## Finding the biaxial strain in the (0001) plane at which SiGe2Sn (P3m1) reaches a target volume per atom

This section seeks the biaxial strain in the (0001) plane that brings the volume per atom of SiGe2Sn (P3m1) to 26.3 Å³, within 0.1 Å³. The calculations are done with PBE in GPAW. Only the settings -2, -1, 0, +1 and +2 % were available for the runs.

Starting at 0 %, the calculation gives 25.8 Å³. It is known that stretching a crystal usually gives it more volume. With the present value too low, the next run therefore uses +1 %, which yields 26.3 Å³. The tolerance is satisfied at this point, which concludes the search.